Identification of a crystal with a specified band gap among crystals of space group Cc

Among 14 crystals of space group Cc, the one with a band gap of 1.41 eV, within 0.10 eV, is sought. The band gap is calculated with HSE06 in VASP for one candidate at a time. The volume per atom of each candidate, known from earlier calculations, is listed below.

```
candidate    volume per atom (Å³)
AlGaTeS2                   25.949
AsNO                       15.222
Cu2GeS3                    18.593
Li2SnTe3                   32.607
HfGeN2O                    16.969
CdGeAsP                    23.842
AlGaTeSeS                  27.588
Ga2Te2Se                   30.079
Ag2HgSnTe3S                31.528
InCuTeS                    25.776
InAgTeSe                   31.100
CdAg2SnTe3S                31.530
Ga2Te3                     31.857
GaInS3                     24.890
```

Candidates are selected using a trend found in earlier results for crystals of space group Cc: those with a larger volume per atom mostly have a smaller band gap.

1. The first candidate is CdGeAsP, for which a band gap of 1.06 eV is obtained.
2. The last result falls short of the target. A candidate with a smaller volume per atom is therefore calculated: Cu2GeS3 (18.593 Å³), which yields 1.42 eV.

This is within the tolerance around the target of 1.41 eV, so this crystal is the one sought. The search is ended after two runs.